# Tuning the lattice parameter c of LiAuO (Fddd) through the pressure

This search seeks the pressure for which the lattice parameter c of LiAuO (Fddd) equals 9.394 Å within 0.030 Å. All runs are r2SCAN calculations in the unnamed code. Only the settings 0, 5, 10, 15 and 20 GPa are available for calculation.

The first run, at 0 GPa, gives 9.722 Å.

The search has so far given a value that is too high. We used the fact that pressure usually shortens the lattice parameters to choose the next setting. That setting is 10 GPa. The result is 9.397 Å.

The target is met within the tolerance. The search ends with this run.